**The phonon-limited electron mobility at 300 K of BP (zinc blende) as a function of biaxial strain in the (110) plane: search for the target value**

For BP (zinc blende), the biaxial strain in the (110) plane giving a phonon-limited electron mobility at 300 K of 1552 cm²/(V s) within 9 cm²/(V s) is located with PBEsol calculations in Quantum ESPRESSO 7.5. For the mobility, the bands were fitted to HSE06 in VASP, and the electron–phonon couplings come from a GGA in Quantum ESPRESSO. The settings available for runs are limited to -0.75, 0, +0.75 and +1.5 %.

A first run is made at 0 %, giving 1401 cm²/(V s).

Too low. A second run at -0.75 % is needed to establish the direction and gives 1370 cm²/(V s).

Going the other way, a run at +1.5 % gives 1549 cm²/(V s).

With this, 1552 cm²/(V s) is matched within the tolerance after three runs, and the search is closed.